Our question: at what pressure does the density of ScAl3 (Cu3Au type) reach 3.13 g/cm³, within 0.02 g/cm³? We answer it with PET-MAD-S 1.6 calculations in UPET 0.3.1. The available settings are 0, 2.5, 5 and 10 GPa. No values in between can be computed here.

Our starting point is 0 GPa. There the value is 3.04 g/cm³. We are too low at the moment. Recall that pressure raises the density. This points us to 5 GPa, which gives 3.20 g/cm³.

Fit a straight line to the last two points. The target falls at roughly 2.8 GPa. So we run at 2.5 GPa, the nearest setting. We get 3.12 g/cm³. That meets the tolerance. No further runs are needed.